Our question: at what biaxial strain in the (001) plane does the volume per atom of Ni4Si3Ge (Pm) reach 12.99 Å³, within 0.03 Å³? We answer it with PBE calculations in VASP. Runs are possible at -1.5, 0, +1.5 and +3 %, and at no other setting.

Our starting point is 0 %. There the value is 12.60 Å³. Physics tells us that stretching a crystal usually gives it more volume. The value is too low, so we step to +3 %. The result is 12.98 Å³. That is within the tolerance, so the search ends.